Screening of crystals that contain bismuth for a given mean nearest-neighbour distance

Among 14 crystals that contain bismuth, a crystal with a mean nearest-neighbour distance of 2.5591 Å, within 0.0300 Å, is sought. Candidates are calculated one after another with PBE+D3(BJ), using VASP.

The table below gives the known mean atomic mass of every candidate.

| candidate | structure | mean atomic mass (u) |
|---|---|---|
| LiBiBr4 | C2/m | 89 |
| Zn3Bi2S2Cl8 | C2/m | 64 |
| Bi2Sb2Se5S | Pm | 109 |
| Al2BiPO8 | P222 | 35 |
| Bi4Te3S3 | C2/m | 131 |
| BiSbI4Cl4 | Pmmm | 98 |
| InBi2SbSe6 | Cm | 113 |
| BiSb3Te2Se4 | Pm | 115 |
| CdBiBrO2 | P2_1/m | 87 |
| Ta2GaBiSe8 | P2 | 106 |
| AgBiAsCl | R3m | 107 |
| LiBiSO | P4/nmm | 66 |
| PtBi2 | I4/mmm | 204 |
| GeBi2I2 | R-3m | 149 |

Earlier results show a trend for crystals that contain bismuth: those with a higher mean atomic mass mostly have a larger mean nearest-neighbour distance. Candidates are chosen with this in mind.

The first crystal taken up is Al2BiPO8, and its mean nearest-neighbour distance is found to be 1.7356 Å. This is below the target, so a crystal with a higher mean atomic mass is taken next. The choice is Bi4Te3S3, whose mean atomic mass is 131 u, and it gives 2.8612 Å. On a linear estimate from the last two results, the target corresponds to a mean atomic mass of about 105 u. The nearest remaining candidate is Ta2GaBiSe8, with 106 u. It gives 2.5446 Å. The result matches the target of 2.5591 Å within the tolerance, so this crystal is the one sought, found after three runs.